At which pressure does the mean nearest-neighbour distance of HgTe (zinc blende) reach 2.7900 Å, within 0.0040 Å? Calculations with WC in ABINIT 10.8.3 answer this. No settings other than 0, 1, 2 and 4 GPa are available for runs.

The first run, at 1 GPa, gives 2.8071 Å.

So far the result is too high, and because pressure usually brings the atoms closer together, the search moves to 4 GPa: 2.7558 Å.

A linear estimate through the last two results gives about 2.0 GPa. Nearest available is 2 GPa: 2.7885 Å.

This is within the tolerance. The search is complete after three runs.